## Which of the crystals that contain titanium has the density we need

To find a crystal with a density of 11.0 g/cm³ (within 0.1 g/cm³) among 12 crystals that contain titanium, I ran PBE calculations in CP2K 2026.2, one candidate after another.

The mean atomic mass of each candidate, which was already available, is shown in the table that follows.

```
candidate           mean atomic mass (u)
TiMoSeS (P3m1)                      63.7
Ti3CoSi4 (Pm)                       39.4
Hf2TiN2 (P2/m)                      86.6
Ti3W (R-3m)                         81.9
Ti2SnPbO6 (P4/mmm)                  51.8
Ti5AlRuC3 (R3m)                     40.3
BaSrTiSnO6 (Pmmm)                   48.8
ZrTiNb2N4 (C2/m)                    47.6
TiNb3WC5 (R3m)                      57.0
Ti2SnPb3O9 (Pm)                     65.3
TiAlCoAg (P4mm)                     60.4
Ti2VCN2 (C2)                        31.1
```

Past results for crystals that contain titanium show the mean atomic mass and density rising together for the most part, with a higher mean atomic mass generally meaning a higher density. That shaped the order of the search.

1. First up was Ti2SnPbO6, at 6.9 g/cm³.
2. Since the result is below the target, I picked Hf2TiN2, whose mean atomic mass is higher, at 86.6 u. It came out at 11.0 g/cm³.

This crystal fits the target, so no further candidates needed checking.